# Finding the strain along [11-20] under uniaxial stress that gives Hg2PI (R3m) a wanted uniaxial stress

We want the uniaxial stress of Hg2PI (R3m) to be −0.4 GPa, within 0.1 GPa, and vary the strain along [11-20] under uniaxial stress to get there. The calculations use PBE+D3(BJ) in ABINIT. Only the following settings can be run: -2.4, -1.2, +1.2 and +2.4 %.

The first run, at +2.4 %, gives 0.9 GPa. Current value: too high. Because more stretching needs more tensile stress, the search moves toward +1.2 %. Result: 0.4 GPa. From the last two results, a straight line meets the target at roughly −0.7 %. The run at −1.2 %, the closest available, gives −0.4 GPa. The result falls within the tolerance. No further runs are needed.